At which pressure does the lattice parameter c of Ti3Al2Mo3C4 (P3m1) come to 18.3946 Å? We accept results within 0.0100 Å. The calculations use PBEsol in VASP. Only the following settings are possible for the runs: 0, 2.5, 5, 7.5 and 10 GPa.

We begin with a run at 7.5 GPa. It gives 18.3259 Å. It is known that pressure usually shortens the lattice parameters. The current value is too low, so the next setting was 2.5 GPa. This run gave 18.4734 Å.

A straight line through the last two runs reaches the target at about 5.2 GPa. The nearest setting we can use is 5 GPa. It gives 18.3976 Å. So the target of 18.3946 Å is met within the tolerance. It took three runs.

The next table shows every run in the order it was done.

```
pressure (GPa)    c (Å)
7.5             18.3259
2.5             18.4734
5               18.3976
```